Which of 11 crystals that contain lanthanum has a formation energy of -3.12 eV/atom, within 0.10 eV/atom? To answer this, PBEsol calculations are run in VASP on one candidate after another. Earlier calculations give the volume per atom for each candidate, as shown in the following table.

| candidate | structure | volume per atom (Å³) |
|---|---|---|
| LaCuPb | P6_3/mmc | 24.8 |
| LaSc3P4 | Pm-3m | 20.5 |
| LaYIn2O6 | P3m1 | 13.4 |
| CaLaMg4 | F-43m | 27.4 |
| LaTi2TaO8 | I-4m2 | 13.0 |
| BaLa3As3S | P-6m2 | 33.9 |
| LaFeBi2O6 | R3 | 14.7 |
| LaGaPt | P-62m | 21.0 |
| La8Se | P-62m | 32.5 |
| LaYAl6 | P-6m2 | 20.4 |
| BaLa2HfO6 | R32 | 17.3 |

The choice was guided by a trend seen in earlier results for crystals that contain lanthanum, namely that a larger volume per atom mostly comes with a higher formation energy.

As a starting point, LaYIn2O6 is calculated, giving a formation energy of -2.51 eV/atom.

Since the result lies above the target, the next candidate should have a smaller volume per atom. This is LaTi2TaO8, with 13.0 Å³, and its calculation gives -3.06 eV/atom.

The search is complete with LaTi2TaO8, which reaches -3.06 eV/atom and so meets the target of -3.12 eV/atom after two runs.